# Finding the pressure that gives Si3N4 (P31c) a chosen mean nearest-neighbour distance

In this search, the setting that changes is the pressure, and the goal is a mean nearest-neighbour distance of 1.7143 Å for Si3N4 (P31c), within 0.0006 Å. All runs use PET-MAD-S 1.6 in UPET. It helps to keep in mind that the calculations cover just 0, 1.5, 3 and 6 GPa, and nothing beyond these settings.

The first run, at 1.5 GPa, gives 1.7242 Å. With the current result too high, physics offers a clear hint: pressure usually brings the atoms closer together. Following that hint, the search moves to 3 GPa, which gives 1.7210 Å.

A linear estimate from the last two runs puts the target near 6.1 GPa. The nearest setting we can use is 6 GPa, and it yields 1.7147 Å. The value now falls within the accepted range around the target, so the search is complete after three runs.